Finding the pressure at which YCu (CsCl type) reaches a target volume per atom

The aim of this numerical experiment is to find the pressure at which the volume per atom of YCu (CsCl type) reaches 18.685 Å³, within 0.040 Å³, using LDA calculations in CP2K. Within the present set of calculations, the setting can take only the values 0, 1, 2, 3 and 4 GPa, and values in between are not accessible.

We begin at 0 GPa, where the calculation yields 19.302 Å³. As the current result is too high and pressure lowers the volume per atom, the search continues on the side this indicates, with 1 GPa. That run gives 19.087 Å³.

Drawing a straight line through the two most recent results, we estimate that the target is reached near 2.9 GPa. We therefore run at 3 GPa, the closest available setting, and obtain 18.688 Å³. The result therefore agrees with the target of 18.685 Å³ within the tolerance, and no further runs are needed.